My aim was to find a crystal among 13 crystals of space group Pm with a minimum direct gap of 1.22 eV, allowing a deviation of 0.10 eV. Each candidate was calculated separately with PW91 in GPAW. For the geometry of each crystal I used structures relaxed earlier with PBE.

The table below lists the mean atomic mass of each candidate, which was already known.

| candidate | mean atomic mass (u) |
|---|---|
| Mg3Zn2CdTe6 | 90.1 |
| Si5GeN8 | 23.2 |
| Mg3Zn5O8 | 33.0 |
| ZnCd3Se3S | 83.9 |
| Na2SbH2I | 49.4 |
| Zn2CdSnO4 | 53.2 |
| SrZrTiPbO6 | 53.0 |
| Hf5GeN8 | 76.9 |
| Mg3CdHg2Te6 | 112.7 |
| TaNbV2O10 | 38.3 |
| Mg3Zn4CdO8 | 35.9 |
| Ge2TeS | 76.2 |
| SrZrHfPbO6 | 66.1 |

I chose the next candidate based on earlier results for crystals of space group Pm, where a higher mean atomic mass usually comes with a smaller minimum direct gap.

I began the search with Si5GeN8 and obtained 4.10 eV. Since the result was above the target, I moved to a higher mean atomic mass and tried Mg3Zn2CdTe6 (90.1 u), which gave 1.16 eV. So the answer is Mg3Zn2CdTe6, with 1.16 eV. This took two runs.